## Finding a crystal with a target elastic constant C44 among crystals that contain germanium

Which of the 14 crystals that contain germanium has an elastic constant C44 within 2 GPa of 62 GPa? I calculated the candidates in turn with SevenNet-0, using SevenNet. Earlier calculations provide the mean nearest-neighbour distance for every candidate, as shown in the following table.

```
candidate   structure  mean nearest-neighbour distance (Å)
Ir4Si3Ge           R3                               2.4846
Ru4SiGe         P-6m2                               2.4860
CoNi2Ge6        P-3m1                               2.4507
ZnGeAsP           R3m                               2.4097
Ca3GeP          Pm-3m                               2.9142
Ru8SiGe3        P-6m2                               2.5076
Zr3Ge3N8           R3                               1.9162
Co3W3Si2Ge      P-62m                               2.3852
HfGe5N8         F-43m                               1.9901
Co3IrSi3Ge         R3                               2.3449
Si6GeSnC6         R3m                               1.9450
CoWGe           P-62m                               2.4068
MgZrCdGeO6         R3                               1.9921
LaNi2SiGe        I4mm                               2.5151
```

Earlier results for crystals that contain germanium show that those with a larger mean nearest-neighbour distance mostly have a lower elastic constant C44, and this is used to guide the choice of candidates. The first candidate is Ru8SiGe3, with a calculated elastic constant C44 of 20 GPa. That is too low, so the next candidate should have a smaller mean nearest-neighbour distance: MgZrCdGeO6, at 1.9921 Å. It gave 75 GPa. Since the result is above the target, I chose a crystal with a larger mean nearest-neighbour distance, namely Co3IrSi3Ge (2.3449 Å), which gave 63 GPa. That matches the target of 62 GPa, so this crystal is the one looked for.